Which of 11 crystals of space group P-3m1 has a volume per atom of 26.07 Å³, within 1.00 Å³? The volume per atom is calculated with MACE-MPA-0 in MACE 0.3.16, one candidate at a time.

Already available is the mean atomic mass of every candidate, as shown below.

| candidate | mean atomic mass (u) |
|---|---|
| Ta2NbSiC2 | 84 |
| CaAl2Ge2 | 48 |
| Rb4CuIrC4 | 65 |
| Ti2NbO6 | 32 |
| VMoC2 | 43 |
| CsNaI2 | 102 |
| RuMoN2 | 56 |
| ScCrAu2O4 | 69 |
| SrAl2SnO6 | 36 |
| HgSnPb4Te6 | 159 |
| NaCoO2 | 28 |

Earlier results for crystals of space group P-3m1 show that those with a higher mean atomic mass mostly have a larger volume per atom. This guides the choice of candidates. The first candidate is CaAl2Ge2, with a volume per atom of 21.79 Å³. Below target, so the search moves to Rb4CuIrC4, with a higher mean atomic mass (65 u), and obtains 26.13 Å³. The search therefore ends: this is the crystal sought.